### Ge3Sn3N8 (Imm2): setting the density by share of Ge replaced by Si

The question is which share of Ge replaced by Si brings the density of Ge3Sn3N8 (Imm2) to 6.31 g/cm³, within 0.06 g/cm³. Calculations with PBEsol in the unnamed plane-wave code answer it. The available settings are 0, 33.3, 66.7 and 100 %. No others can be run.

The first run, at 0 %, gives 7.01 g/cm³. The first setting lay at the edge of the range. The resulting value was too high. The search could only continue in one direction. It continued with 66.7 %. The value there is 6.44 g/cm³.

The direction was right, the step too short. So the search continues to 100 %. The result is 6.12 g/cm³. Settings 66.7 % and 100 % are neighbours. Their results enclose 6.31 g/cm³. Neither is within the tolerance. The nearest result belongs to 66.7 %: 6.44 g/cm³. A linear estimate gives about 80 %.

The table lists every run described above, in the order made.

| share replaced (%) | density (g/cm³) |
|---|---|
| 0 | 7.01 |
| 66.7 | 6.44 |
| 100 | 6.12 |